Strain along [11-20] under uniaxial stress and the basal-plane lattice thermal conductivity at 300 K of AlN (wurtzite)

The target was a basal-plane lattice thermal conductivity at 300 K of 322 W/(m K), within 2 W/(m K), for AlN (wurtzite), to be reached by choosing the strain along [11-20] under uniaxial stress. The calculations were done with PBEsol in Quantum ESPRESSO. Runs were possible only at 0, +1, +2 and +3 %.

At +3 %, the first result was 278 W/(m K). The value from the first run, made at the edge of the available settings, was too low. This left settings on one side only. +2 % came next and gave 293 W/(m K). The straight line through the two latest points met the target at about +0.1 %. At 0 %, the nearest available setting, the result was 321 W/(m K). This met the target within the tolerance. In all, three runs were made.